For GaAlAs2 (P3m1), we want the biaxial strain in the (0001) plane that gives a strain normal to the plane of 0.4 % within 0.1 %. Calculations with PBEsol in GPAW settle this. The set of possible settings is limited to -2, -1, +1 and +2 %.

The first run, at +1 %, gives −0.4 %. So far the result is too low, and a crystal that is stretched in a plane usually gets thinner across it. That points to −1 % as the next setting. It gives 0.5 %. The result lies within the tolerance, and the search is done after two runs. Between the runs, exactly 0.4 % is reached at about −0.78 %, by interpolation.